Goal: the share of Sb replaced by As at which the lattice parameter b of AlIn3Sb4 (Pmm2) reaches 8.59 Å, within 0.03 Å. Calculations with AM05 in SIESTA answer this. At present, runs can be done only at 0, 37.5, 50, 87.5 and 100 %.

We start at 50 % and obtain 8.85 Å. This is too high, and one run does not show which way to go, so a second run follows at 0 %. It gives 9.14 Å. By a straight line through the last two points, the target lies near 95 %. At 100 %, the closest available, the result is 8.51 Å. A straight line through the last two runs reaches the target at about 87 %. The nearest available setting, 87.5 %, gives 8.58 Å. The result meets the target of 8.59 Å within tolerance, and the search is complete.

All runs described above, in the order made:

```
share replaced (%),b (Å)
50,8.85
0,9.14
100,8.51
87.5,8.58
```